## In4Sb3As (P-43m): adjusting the share of In replaced by Al to match a given maximum zone-centre vibration frequency

We want the share of In replaced by Al that brings the maximum zone-centre vibration frequency of In4Sb3As (P-43m) to 332.63 cm⁻¹, with a tolerance of 2.00 cm⁻¹. To find it, we run calculations with PBEsol in VASP 6.6.1 at several settings. The available settings are limited to 25, 50, 75 and 100 %.

As a starting point we take 50 %, which gives 317.53 cm⁻¹. Since the result is too low and one point says nothing about the trend, we also try 100 %. This gives 350.77 cm⁻¹. Using a linear estimate through the last two points gives about 73 %. The nearest setting is 75 %, and there the value is 331.77 cm⁻¹. That is close enough to the target of 332.63 cm⁻¹, and we can stop.